## Which of the crystals that contain silicon has the required minimum direct gap

Which of 9 crystals that contain silicon has a minimum direct gap of 1.705 eV, within 0.100 eV? We calculated the minimum direct gap for one candidate at a time with PBEsol in Quantum ESPRESSO 7.5.

Previous calculations provide the formation energy for every candidate, listed below.

```
candidate,structure,formation energy (eV/atom)
Hf5SiN8,I-4,-1.508
TiSiO4,Cmmm,-2.921
HfSiO4,C2/m,-3.117
ZnAl6SiN8,Pm,-1.317
Ru2SiGe,P2_1,-0.499
SiGe2PbO8,Cmmm,-1.676
Ti2SiGeO8,I-4m2,-2.594
ZnCu2SiTe4,I-42m,-0.114
ZnGa6SiN8,Pm,-0.643
```

For crystals that contain silicon, earlier results show that a higher formation energy mostly goes with a smaller minimum direct gap. The choice of candidate follows this.

The search starts with ZnAl6SiN8, giving 2.758 eV. Above the target, hence a higher formation energy: ZnGa6SiN8, with −0.643 eV/atom, gives 1.649 eV. This crystal matches the target of 1.705 eV, and the search stops.